This search looks among 13 crystals of space group Cm for one whose band gap is 3.83 eV within 0.20 eV, calculating candidates one by one with r2SCAN in VASP 6.6.1. The crystal structures used here had been relaxed beforehand with a different method, PBE. The mean atomic mass is already known for every candidate and is listed in the table below.

| candidate | mean atomic mass (u) |
|---|---|
| Cd8Te3Se5 | 104.81 |
| Al2BN3 | 17.80 |
| AlGa2InS6 | 47.36 |
| Zn2Cd6Se5S3 | 81.02 |
| MgZnCdPbTe4 | 114.96 |
| SiGe2Sn | 73.01 |
| Mg3ZnS4 | 33.32 |
| BaSrAlGa7 | 74.00 |
| TiTa2Nb2C5 | 65.56 |
| Y2Sc3InSb6 | 96.50 |
| GaAl3N4 | 25.84 |
| Bi3SbAsClO4 | 92.31 |
| Al2Ga2SbAs3 | 67.49 |

For crystals of space group Cm, earlier results indicate that the band gap is mostly smaller where the mean atomic mass is higher, and the search made use of this.

The first candidate is SiGe2Sn, whose band gap comes out as 0.00 eV. With the result too low, the search moves to Al2BN3, whose mean atomic mass of 17.80 u is lower, and obtains 4.89 eV. From the last two results, a linear estimate suggests a mean atomic mass of about 29.77 u. Among the remaining crystals, Mg3ZnS4 (33.32 u) lies nearest and gives 3.39 eV. Following a linear estimate of about 28.77 u for the mean atomic mass, we choose GaAl3N4, the closest remaining candidate at 25.84 u, and obtain 3.92 eV. That places it within the tolerance, and the search concludes after four runs.